The question is which of 13 crystals that contain barium reaches a formation energy of -0.89 eV/atom, within 0.10 eV/atom. Each candidate is calculated in turn, with PBE in VASP. The volume per atom of every candidate is known from earlier calculations:

```
candidate      structure  volume per atom (Å³)
Ba2TiRuO6         P4/mmm                  13.1
BaMgF4              R-3m                  15.5
BaRu2P2           I4/mmm                  20.1
Ba3Ni4Si16        I4/mmm                  17.6
Ba2Ca3Al8Fe          R3m                  24.2
BaSrMn2O6          Fm-3m                  11.8
Ba2SmMnS5         Cmc2_1                  27.1
BaHf3O6           P4/mmm                  14.1
BaZrIn3Sn3          P4mm                  27.4
Ba2Fe4SbP3          Amm2                  19.4
BaMg2Bi2           P-3m1                  35.0
BaZrIr6Si4        P6/mmm                  16.8
Ba4ZrHfTi2O12       Amm2                  14.3
```

The choice uses a trend seen before in crystals that contain barium. Crystals of this kind with a larger volume per atom mostly have a higher formation energy.

Run 1 is for Ba2Ca3Al8Fe. It gives -0.18 eV/atom.

This is too high. The next choice is BaRu2P2, whose volume per atom is smaller, at 20.1 Å³. It gives -0.96 eV/atom.

It matches -0.89 eV/atom within the tolerance. The search ends with this crystal.